This section follows a search through 12 crystals of three elements for a maximum zone-centre phonon frequency without LO shift of 638.10 cm⁻¹, with a tolerance of 30.00 cm⁻¹, where each candidate was calculated in turn with GFN1-xTB in tblite.

The mean atomic mass, already known for each candidate, is listed in the following table.

```
candidate         mean atomic mass (u)
In4AsP3 (P-4m2)                   78.4
B3PN2 (R32)                       15.2
Al4As3P (P-43m)                   45.5
Ag3IBr2 (P-3m1)                  101.7
HfTi3S8 (P-4m2)                   48.2
HfTi4N5 (R-3m)                    44.0
In6P5N (P31m)                     71.5
HfSi3C4 (P3m1)                    38.8
In2AsP (Pm)                       83.9
HfTi3Se8 (Cm)                     79.5
B2AsN (R3m)                       27.6
Ag3Br2Cl (P-3m1)                  86.5
```

The choice of candidates was guided by a trend seen earlier for crystals of three elements: where the mean atomic mass is higher, the maximum zone-centre phonon frequency without LO shift is mostly lower.

1. HfSi3C4 is taken first, and its maximum zone-centre phonon frequency without LO shift comes to 846.13 cm⁻¹.
2. To bring the value down, the search moves to a higher mean atomic mass and takes Al4As3P (45.5 u), which gives 386.18 cm⁻¹.
3. The two most recent results, joined by a straight line, point to a mean atomic mass near 41.8 u, and HfTi4N5, with 44.0 u the closest of those left, gives 472.56 cm⁻¹.

Taken together, the results so far and the rule guiding the search place the sought crystal at a mean atomic mass between 38.8 u and 44.0 u. None of the untried candidates falls in that interval, so the search ends here without a match. The nearest result was that of HfTi4N5, at 472.56 cm⁻¹.